We looked for the biaxial strain in the (0001) plane that brings the mean nearest-neighbour distance of Ge3N4 (P31c) to 1.8264 Å, with a tolerance of 0.0009 Å, using r2SCAN in the unnamed plane-wave code. Only the settings -2.4, -1.6, -0.8 and 0 % were possible for the runs.

At 0 %, the result is 1.8319 Å. Since stretching a crystal usually moves its atoms apart and our value was too high, it made sense to try -0.8 % next. That run gave 1.8267 Å. This is close enough to 1.8264 Å, and we are done after two runs.